# The mean nearest-neighbour distance of Cd4Te3Se (P-43m) as a function of biaxial strain in the (111) plane

At which biaxial strain in the (111) plane the mean nearest-neighbour distance of Cd4Te3Se (P-43m) reaches 2.7800 Å, within 0.0008 Å, is determined below by a series of SevenNet-l3i5 calculations in SevenNet 0.13.0. The available runs are restricted to the settings -1, -0.5, 0, +0.5 and +1 %.

The first run, at 0 %, gives 2.7778 Å.

As the current value is too low and stretching a crystal usually moves its atoms apart, the search moves to +0.5 %. The result there is 2.7816 Å.

The results for 0 % and +0.5 % enclose the target of 2.7800 Å, but both miss it by more than the tolerance, and no other setting lies between them. The best available result is 2.7816 Å, for +0.5 %. A linear estimate puts the target at about +0.29 %.